The aim of this part of the work was to locate the strain along [11-20] under uniaxial stress for which the volume per atom of Si3Sn (R3m) equals 23.26 Å³ within a tolerance of 0.01 Å³. The calculations were carried out with PET-OMAD-S in UPET 0.3.1. Since runs are possible only at 0, +0.5, +1 and +1.5 %, the answer is restricted to these values.

An initial calculation at +0.5 % yields 23.31 Å³.

It is known that stretching a crystal usually gives it more volume. As the current result was too high, this pointed to 0 % as the next setting, and the run there gave 23.26 Å³. This is close enough to the target of 23.26 Å³ to fall within the tolerance, which ended the search.